Which biaxial strain in its plane gives GeSe (single layer) a minimum direct gap of 1.276 eV, within 0.010 eV? We address this with PBE calculations in FLEUR MaX-R8.1. Calculations are available only at -2, -1, 0, +1 and +2 %.

We begin with -2 %, which gives 0.994 eV. At the edge of the available range, the first setting gives a value below the target. The search is thus restricted to one side. Setting -1 % is tried next and yields 1.071 eV. A linear estimate from the last two runs points to about +1.7 %. We run the closest available setting, +2 %. This yields 1.276 eV. This agrees with the target within the tolerance, and the search ends.